Calculations at the G0W0@PBEsol level with VASP 6.6.1 were used to find the share of P replaced by As for which the band gap of AlInP2 (P-4m2) equals 1.268 eV to within 0.050 eV. The structures used here were obtained from a preceding relaxation with PBE. Only the settings 0, 25, 50, 75 and 100 % could be sampled in the calculations.

A first run at 25 % gave 1.804 eV. The value was too high. To establish the direction of the change, a further run was carried out at 50 %, which gave 1.433 eV. The direction of the last step was correct, but a larger change was needed. At 75 %, a value of 1.251 eV was found. The deviation from the target of 1.268 eV is smaller than the tolerance, and the search was stopped at this point.